Screening crystals that contain hydrogen by volume per atom

Which of these 14 crystals that contain hydrogen has a volume per atom of 29.32 Å³, to within 0.90 Å³? We find out by calculating candidates one after another with PBE in VASP.

The mean atomic mass of each candidate is already known and is listed below.

| candidate | structure | mean atomic mass (u) |
|---|---|---|
| Be2H3Br | R-3m | 16.83 |
| BaZnH4 | P4/mmm | 34.46 |
| LaTl3H6 | P4/mmm | 75.81 |
| Rb16H | Pm | 80.50 |
| ZrH3 | Im-3m | 23.56 |
| LiH5 | Amm2 | 2.00 |
| NaCuH3 | P4/mmm | 17.91 |
| BiH4 | P4/mmm | 42.60 |
| Rh8H | F-43m | 91.59 |
| LaH | P6/mmm | 69.96 |
| KSiH | P-6m2 | 22.73 |
| MoH2 | F-43m | 32.66 |
| CsInH4 | P4/mmm | 41.96 |
| Al2BH | P-3m1 | 16.45 |

For crystals that contain hydrogen, earlier results point to a trend: the mean atomic mass and the volume per atom mostly rise together. So a higher mean atomic mass suggests a larger volume per atom, and we pick accordingly. We start with LiH5. Its volume per atom is 5.25 Å³. Below target, so on to BaZnH4, where the mean atomic mass is higher (34.46 u). It gives 12.13 Å³. We fell short, so the next pick has a higher mean atomic mass. That is BiH4, with 42.60 u, giving 9.59 Å³. Against the rule of thumb, BiH4 ends up further from the target. Mean atomic mass is only part of the picture, so the search goes on. Since the value is too low, we try LaH, which has a higher mean atomic mass of 69.96 u. Result: 28.86 Å³. So this is the one, and the search ends here.